Which of 10 sheets that contain chlorine has an ionisation energy of 7.881 eV, within 0.070 eV? Ionisation energy is calculated for one candidate at a time with LDA in SIESTA. For each candidate, the band gap from earlier calculations is listed below.

| candidate | form | band gap (eV) |
|---|---|---|
| ZnPbCl6 | single layer | 1.513 |
| NiRuCl6 | single layer | 0.421 |
| Zn3Si2PbCl18 | single layer | 1.245 |
| HgCl2 | single layer | 2.876 |
| Zn3CdCl8 | 2 layers | 4.364 |
| LiBiCl4 | single layer | 2.718 |
| ZnSiCl6 | single layer | 3.645 |
| LiClO4 | single layer | 6.079 |
| CuCl | single layer | 1.757 |
| CdCl2 | parallel, Cl over Cd | 3.882 |

The choice of the next candidate follows a trend seen in earlier results for sheets that contain chlorine: a larger band gap mostly comes with a higher ionisation energy.

First calculated: Zn3Si2PbCl18, with an ionisation energy of 7.671 eV. The result falls short of the target. The next choice, CuCl, has a larger band gap of 1.757 eV and gives 5.586 eV. With CuCl, the search moved away from the target, showing that band gap is not all that counts. Since the value is below the target, Zn3CdCl8 is chosen for its larger band gap (4.364 eV). Result: 7.919 eV. The result matches 7.881 eV, so this crystal is the one sought. The search ends after three runs.